We look for the pressure that brings the lattice parameter a of ZrHfPb2O6 (P4/mmm) to 5.79 Å (tolerance 0.01 Å), calculating with PBE in ABINIT. The available settings are 0, 3, 6 and 9 GPa, and no others.

The first run, at 3 GPa, gives 5.86 Å. So far the result is too high. We know that pressure usually shortens the lattice parameters. That points to 9 GPa, which gives 5.80 Å. This meets the target, and we stop.